We look for the strain along [1-100] under uniaxial stress that brings the band gap of MgCdSn2O6 (R3) to 1.604 eV, with a tolerance of 0.005 eV. The calculations use PBEsol+D3(BJ) as implemented in SIESTA. Before these calculations, all structures were relaxed with PBEsol. The calculations are limited to a fixed set of settings, namely -1, 0, +1 and +2 %.

The search begins at 0 %, with a result of 1.637 eV. The value is above the target. One run alone cannot tell us the direction, so we try +2 % next and obtain 1.564 eV. A linear estimate from the last two results puts the target near +0.9 %. We therefore run at +1 %, the closest available setting, and obtain 1.603 eV. That is within the tolerance, so the search stops here.